At which biaxial strain in the (0001) plane does the density of Ni4Pt (R-3m) reach 11.89 g/cm³, within 0.03 g/cm³? This section answers the question with PBE calculations in the unnamed plane-wave code. Calculations are available only at -2, -1, 0, +1 and +2 %.

At +1 %, the starting point, the value is 11.57 g/cm³. It is known that stretching a crystal usually lowers its density. Given a result that is too low, the search continued with 0 %, which gave 11.72 g/cm³. A straight line through the last two runs reaches the target at about −1.1 %. The nearest available setting is −1 %, which gives 11.88 g/cm³. With this result inside the tolerance, the search is complete.